We look for the share of Ca replaced by Cd that brings the volume per atom of RbCaCl3 (cubic perovskite) to 27.951 Å³, allowing a deviation of 0.100 Å³. Each run uses LDA in VASP 6.6.1. Only the settings 0, 25, 50, 75 and 100 % are available for the runs, so the answer has to be one of these.

We start at 100 %. The result is 26.385 Å³.

Next comes 50 %, which gives 27.387 Å³. It is chosen because the first run, made at the extreme setting, gave a value that was too low, so only settings on the opposite side are left to try.

A straight line through the last two runs reaches the target at about 22 %. The nearest available setting is 25 %, which gives 27.924 Å³.

The result at 25 %, 27.924 Å³, lies close enough to 27.951 Å³. The search ends here.